Goal: the biaxial strain in the (0001) plane at which Al3InO6 (R3) has a minimum direct gap of 3.4 eV, within 0.1 eV. Calculations with PBE+D3 in SIESTA 5.4.2. All structures had been relaxed with PBEsol before these calculations. Runs are possible only at -1.2, 0, +1.2 and +2.4 %.

First run at 0 %: 3.8 eV. Too high, and the direction is not yet known, so a second run at +2.4 %: 3.4 eV. This lies within tolerance. No further runs are needed.